# Finding the strain along [1-100] under uniaxial stress that gives ZnSnO3 (R3c) the wanted volume per atom

For ZnSnO3 (R3c), I'm looking for the strain along [1-100] under uniaxial stress that gives a volume per atom of 11.343 Å³ ± 0.007 Å³, using r2SCAN in VASP. For this check, the available settings are 0, +1.2, +2.4 and +3.6 %, so the answer has to come from one of those.

The first calculation, at 0 %, gives 11.302 Å³. Stretching a crystal usually gives it more volume. Given that the value is too low, +1.2 % is the sensible next setting, and it gives 11.347 Å³. That meets the target of 11.343 Å³ within the tolerance. The search is finished.